Using SIESTA with PBE, we change the pressure for Ni2SbAs (P-6m2) until its lattice parameter a lies within 0.004 Å of 3.816 Å. The available settings are 0, 2, 4 and 8 GPa, and no others.

We start at 0 GPa and obtain 3.840 Å.

The current result is too high. Because pressure usually shortens the lattice parameters, the step goes to 4 GPa. It gives 3.796 Å.

From a straight line through the last two points, the target lies at about 2.2 GPa. At 2 GPa, the nearest available setting, the run gives 3.817 Å.

That meets the target 3.816 Å within the tolerance. Search complete after three runs.